Selecting from sheets that contain tungsten by effective electron mass

Among 10 sheets that contain tungsten, we look for an effective electron mass of 0.39 mₑ, allowing a tolerance of 0.01 mₑ. The effective electron mass is computed with GLLB-SC in GPAW 26.7.0, one candidate at a time. The geometries were taken from a preceding relaxation with r2SCAN. For each candidate, the band gap from earlier calculations is given in the table below.

```
candidate,band gap (eV)
W3MoSe6S2,2.066
W3MoTe2Se6,1.838
W3MoSe2S6,2.236
WMo3Se2S6,2.170
WMoTe2Se2,1.766
WMoSe2S2,2.130
WMoTeSe3,1.889
W2SeS3,2.310
W2TeSe3,1.891
WMo3Se6S2,2.014
```

In sheets that contain tungsten, as earlier results show, those with a larger band gap mostly have a smaller effective electron mass. The search is directed accordingly.

Starting with WMo3Se6S2, we obtain an effective electron mass of 0.44 mₑ. Since the result is too high, the next candidate should have a larger band gap. We choose W3MoSe2S6, with 2.236 eV, and obtain 0.35 mₑ. A straight line through the last two results puts the target at a band gap of about 2.137 eV. Of the crystals left, WMoSe2S2 comes nearest, with 2.130 eV, and gives 0.38 mₑ. The search thus ends with this crystal, which meets the target within the tolerance.